Suppose we need the minimum optical phonon frequency of MgCdS2 (R-3m) to be 144.7 cm⁻¹, to within 2.0 cm⁻¹. At which pressure does that happen? Calculations with PBE in Quantum ESPRESSO can tell us. Before you choose, check which settings are available. The calculations exist only for 0, 4, 8 and 12 GPa.

As a first run, we take 0 GPa. This gives 106.5 cm⁻¹. Because we started at an extreme setting and the result was too low, there is only one direction left to go. Next comes 8 GPa, which gives 134.3 cm⁻¹.

A straight line through the last two runs reaches the target at about 11.0 GPa. The nearest available setting is 12 GPa, which gives 145.0 cm⁻¹. That is within the tolerance of the target, so the search is finished.